At what strain along [0001] under uniaxial stress does the transverse strain of RuBiO3 (R3c) come to 0.184 %, within 0.030 %? To find out, we ran PBE calculations in VASP at several settings. The settings open to us are -1.5, -0.75, +0.75 and +1.5 %, and no runs are possible in between.

The search begins at +1.5 %, where the value is -0.316 %.

Our current value is too low. Physics points the way here: a crystal that is stretched in one direction usually shrinks across it. Following that, we moved to +0.75 % and obtained -0.162 %.

Drawing a straight line through the last two results puts the target near -0.94 %, so we run at -0.75 %, the closest setting available, and get 0.166 %.

This is within the tolerance, so -0.75 % is the answer, with a value of 0.166 %.